We look for the biaxial strain in its plane that brings the mean nearest-neighbour distance of TlI (single layer) to 3.22 Å (tolerance 0.01 Å), using SCAN in VASP. Runs are possible only at 0, +1.5, +3 and +4.5 %.

At 0 %, the first result is 3.28 Å. The opening run takes an extreme setting. Its value comes out too high, so only the settings on one side stay in play. Next is +3 %, which gives 3.24 Å. The linear estimate from the last two runs is about +4.5 %. We run at +4.5 %, the closest available setting, and get 3.22 Å. That is within the tolerance. The search ends after three runs.